## Targeting a prescribed volume per atom of MgZnCdO3 (P3m1) via the strain along [0001] under uniaxial stress

Calculations with PET-OMAD-S (UPET) are used to find the strain along [0001] under uniaxial stress that brings the volume per atom of MgZnCdO3 (P3m1) to 13.239 Å³, within 0.010 Å³. Calculations are available only at the following settings: 0, +1.5, +3 and +4.5 %.

At +4.5 %, the initial calculation yields 13.383 Å³. The result so far is too high. Given that stretching a crystal usually gives it more volume, +3 % is chosen next and yields 13.305 Å³.

The linear estimate is +1.7 %. The nearest setting, +1.5 %, is calculated next and gives 13.235 Å³. With this result inside the tolerance, the search concludes after three runs.